Search over share of O replaced by S for a wanted density of ZrHfN2O (Cm)

For ZrHfN2O (Cm), the share of O replaced by S was sought at which the density equalled 8.4 g/cm³ to within 0.1 g/cm³. The runs used MACE-MPA-0+D3(BJ) in MACE. Runs were possible only at the following settings: 0, 33.3, 66.7 and 100 %.

The search began at 0 %, which gave 8.7 g/cm³.

A value that was too high came from the first run, which had used the setting at the end of the range. The search therefore continued with 66.7 % on the only side left, and this run gave 8.1 g/cm³.

From the last two runs, a linear estimate placed the target near 33 %. The nearest available setting, 33.3 %, gave 8.4 g/cm³.

This met the tolerance, and no further runs were needed. In total, three runs were made.